Sought: a crystal among 13 crystals that contain phosphorus whose volume per atom is 21.56 Å³, within 0.70 Å³. The volume per atom is obtained with r2SCAN in VASP, for one candidate at a time. Below, the mean atomic mass, already known for every candidate, is listed.

\begin{tabular}{lr}
\hline
candidate & mean atomic mass (u) \\
\hline
Sr2BiSb2P (Imma) & 109.8 \\
Al3BP2N2 (P-4m2) & 22.7 \\
Ta3NbAs2P2 (Cm) & 105.9 \\
Al2In2AsP3 (R3m) & 56.4 \\
AlIn3P4 (P-4m2) & 61.9 \\
Zr2P2S (P-3m1) & 55.3 \\
CsSnP (P6\_3mc) & 94.2 \\
Al2In2Sb3P (R3m) & 85.0 \\
NbSiP (P4/nmm) & 50.7 \\
Al2Ga3In2BP8 (Pm) & 47.0 \\
MgZn2As2P4 (P-42m) & 47.6 \\
AlGa2As2P (I-4m2) & 57.9 \\
ZrVP (Pnma) & 57.7 \\
\hline
\end{tabular}

Among crystals that contain phosphorus, a higher mean atomic mass has mostly been found together with a larger volume per atom in earlier results, and the selection was guided accordingly. The search begins with Al2In2Sb3P, which gives 29.81 Å³. A crystal with a lower mean atomic mass is required, as the last value is too high. Zr2P2S, whose mean atomic mass is 55.3 u, yields 19.67 Å³. A straight line through the last two results puts the target at a mean atomic mass of about 60.8 u. Of the remaining candidates, AlIn3P4 comes closest with 61.9 u, and it gives 24.28 Å³. A straight line through the last two results puts the target at a mean atomic mass of about 58.0 u. Of the remaining candidates, AlGa2As2P comes closest (57.9 u), and it gives 21.95 Å³. The target 21.56 Å³ is thereby met, so this crystal was taken as the one looked for.